**On the biaxial strain in the (110) plane required for a given volume per atom of SiO2 (I-42d)**

The aim is to find the biaxial strain in the (110) plane at which the volume per atom of SiO2 (I-42d) equals 16.05 Å³, within a tolerance of 0.04 Å³. The calculations use Tersoff in LAMMPS. The set of settings at which calculations were possible is limited to 0, +1.5, +3 and +4.5 %.

Calculated at 0 %, the value is 15.94 Å³. Given that the present result is too low, and given that stretching a crystal usually gives it more volume, the appropriate next setting is +1.5 %. It gives 16.12 Å³. No setting satisfies the requirement. The target, 16.05 Å³, falls between the results obtained with the neighbouring settings 0 % and +1.5 %, and neither is within the tolerance. Setting +1.5 % comes nearest, with 16.12 Å³. Interpolating linearly between the two gives approximately +0.9 %.